The question for ScAlGaInO6 (R3) is at which biaxial strain in the (0001) plane its minimum direct gap reaches 3.22 eV, within 0.01 eV. We answer it with PBEsol calculations in Quantum ESPRESSO 7.5. The available settings are -2.25, -1.5, -0.75 and 0 %, and any answer must come from this list.

The search begins at 0 %, with a result of 3.12 eV. The first run already used the setting at the end of the range, and its value came out too low. Only settings on one side remain, so the next run used -1.5 %, which gave 3.22 eV. That result falls inside the tolerance, and the search ends after two runs.